Among 11 crystals that contain zinc, which one has a minimum direct gap of 2.877 eV, within 0.100 eV? Calculations with r2SCAN+SOC in the unnamed plane-wave code check one candidate at a time.

Earlier calculations give the formation energy of each candidate. The table lists them.

```
candidate     structure  formation energy (eV/atom)
ZnAlPSe             R3m                      −0.788
Zn3SeS2            Imm2                      −0.941
ZnHg2Te3             C2                      −0.258
ZnCu2SiSe2S2         C2                      −0.584
ZnAg2SiSe2S2         C2                      −0.515
HgZnTe2          P6_3mc                      −0.370
ZnCdSeS             R3m                      −0.840
ZnCdHgSe3          P3m1                      −0.601
Li2ZnSiSe2S2         C2                      −1.065
ZnHgSe2          P6_3mc                      −0.533
ZnWN2          P6_3/mmc                      −0.394
```

For crystals that contain zinc, those with a higher formation energy mostly have a smaller minimum direct gap. This guides the choice. First candidate: ZnHg2Te3. Result: 1.191 eV. Too low. Next is ZnCdHgSe3, whose formation energy is lower (−0.601 eV/atom). The result is 0.315 eV. The rule of thumb did not hold for ZnCdHgSe3. Its result moved away from the target. The formation energy is not all that counts. The search goes on. Being below the target, this result points to a crystal with a lower formation energy. Li2ZnSiSe2S2, whose formation energy is −1.065 eV/atom, gives 2.840 eV. So this is the crystal we wanted. It meets 2.877 eV.